Among 9 films with (100) faces, we look for one whose ionisation energy equals 5.4 eV to within 0.1 eV. The ionisation energy is calculated with optB88-vdW in SIESTA 5.4.2, one candidate after another. The starting point for these calculations was a set of structures already relaxed with r2SCAN. Before starting, we list the band gap of each candidate, which is known from earlier calculations.

```
candidate           crystal structure              film  band gap (eV)
AlGa4As5(100)                    Imm2             6.0 Å            0.4
AlGa2Sb3(100)                    Imm2             4.3 Å            1.2
LiC(100)                         Immm            10.9 Å            3.3
YClO(100)                      P4/nmm             9.7 Å            4.4
Sr2TiSnO6(100)                 P4/mbm             5.7 Å            2.7
Ge(100)                      P4_32_12  14.8 Å, H-capped            1.0
Mg2Cd2HgTeSe4(100)                 C2             9.7 Å            1.1
AlIn2As3(100)                   I-4m2             6.3 Å            0.5
LaZnSbO(100)                   P4/nmm             4.2 Å            0.7
```

Among films with (100) faces, a larger band gap has mostly gone together with a higher ionisation energy in earlier results. We use this trend to decide which candidate to try next. We start with Ge(100), whose ionisation energy comes out as 5.0 eV. As the last result is too low, we pick AlGa2Sb3(100), whose band gap of 1.2 eV is larger, and find 4.9 eV. Against the rule of thumb, the result for AlGa2Sb3(100) moved away from the target, so the band gap alone does not settle the matter. We proceed with the next step. Since the value is too low, the search turns to a larger band gap, choosing Sr2TiSnO6(100) (2.7 eV). It gives 5.4 eV. The result lies close enough to the target of 5.4 eV, and this crystal is therefore the one sought.